**Searching crystals that contain hafnium for a crystal with a given formation energy**

Among 11 crystals that contain hafnium, we look for a formation energy of -3.09 eV/atom within 0.10 eV/atom, running MACE-MPA-0 calculations in MACE for one candidate at a time.

The table shows the mean nearest-neighbour distance of every candidate, taken from earlier calculations.

```
candidate	mean nearest-neighbour distance (Å)
HfMn (CsCl type)	2.7471
Zr4HfTi3Si8 (Pm)	2.5369
SrHfTi2O6 (R32)	2.0381
HfTaMoC3 (P3m1)	2.2295
SrCaHf2O6 (P4/mmm)	2.2307
ZrHf3Te2S2O4 (P1)	2.2953
HfSiO4 (Pmma)	1.7334
Mg2ZrHf2TiO10 (Cm)	1.9963
BaLiLaHf3O9 (P3m1)	2.1411
Hf5C2N3 (R-3m)	2.2691
HfNbSi2 (Pmmm)	2.6488
```

The choice follows a trend from earlier results for crystals that contain hafnium: where the mean nearest-neighbour distance is larger, the formation energy is mostly higher. The first candidate is HfMn, and its formation energy comes out at -0.18 eV/atom. The result is too high, so we move to a crystal with a smaller mean nearest-neighbour distance: SrHfTi2O6, with 2.0381 Å. It gives -3.08 eV/atom. With this result the crystal matches -3.09 eV/atom, and the search stops after two runs.